To find the biaxial strain in the (001) plane that brings the in-plane stress of LiCl (rock salt) to −0.913 GPa, within a tolerance of 0.200 GPa, a sequence of r2SCAN+D3(BJ) calculations was run with VASP 6.6.1. In practice this question can only be addressed at -2, -1, +1 and +2 %, since these are the only settings at which runs are possible.

Starting at +1 %, one obtains 0.754 GPa. The result so far was too high, and since more stretching needs more tensile stress, the next run used −1 %, which gave −0.880 GPa. This lies within the tolerance, and the search ended there.